Calculations with r2SCAN, carried out in VASP, are used to find the strain along [001] under uniaxial stress at which NaNdMgHg (F-43m) has a uniaxial stress of -0.250 GPa, to within 0.020 GPa. At settings other than -2, -1, +1 and +2 %, no runs could be done.

Starting at +2 %, one obtains 0.146 GPa.

It is known that more stretching needs more tensile stress. With the current value too high, the search therefore moves to -1 %, where the result is -0.048 GPa.

The direction was correct, the step too small. Continuing to -2 % gives -0.247 GPa.

The result therefore agrees with the target of -0.250 GPa within the tolerance, and no further run is needed.